This memo describes a search for the thickness of a hydrogen-capped film with (110) faces at which Ge (diamond) has an ionisation energy of 4.25 eV, within 0.02 eV. Each run is a calculation with PBEsol in VASP. Runs are possible at 4, 8, 12.1 and 16.1 Å and at no other setting.

We start at 8 Å, which gives 4.42 eV. The value is above the target. With only one run it is not yet clear which direction lowers it, so the next run is at 16.1 Å, which gives 4.25 eV. This meets the tolerance, and no further runs are needed.